## Search for the biaxial strain in the (001) plane that gives CeRu2Si2 (I4/mmm) a target density

The question is at which biaxial strain in the (001) plane the density of CeRu2Si2 (I4/mmm) reaches 7.79 g/cm³, within 0.01 g/cm³. Calculations with PBE in GPAW answer it. The set of accessible settings is limited to -1.5, -1, -0.5 and 0 %.

A first run at 0 % gives 7.70 g/cm³. Status: the value is too low. Known relation: stretching a crystal usually lowers its density. Next setting: -0.5 %. Result: 7.75 g/cm³.

By a straight line through the last two points, the target lies near -0.90 %. -1 % is the nearest setting available. It yields 7.79 g/cm³. The condition is fulfilled. No further runs are needed.

All runs from this protocol are collected in the following table. They appear in the order of execution.

| strain (%) | density (g/cm³) |
|---|---|
| 0 | 7.70 |
| -0.5 | 7.75 |
| -1 | 7.79 |